# Finding the biaxial strain in the (100) plane for a target strain normal to the plane in ZnAg2O2 (P2_1/c)

The question is at which biaxial strain in the (100) plane the strain normal to the plane of ZnAg2O2 (P2_1/c) reaches 1.22 %, within 0.30 %. Calculations with PET-OMat-S in UPET 0.3.1 answer it. The only settings that can be computed are -2, -1, +1 and +2 %.

The first run is at +2 %. It gives −2.58 %. The current value is too low. From physics, a crystal that is stretched in a plane usually gets thinner across it. The search therefore moves to +1 %. This run gives −1.30 %. The last two runs define a straight line. That line meets the target at about −1.0 %. The next run is at the nearest available setting, −1 %, and gives 1.41 %. The result falls inside the tolerance. The search is complete.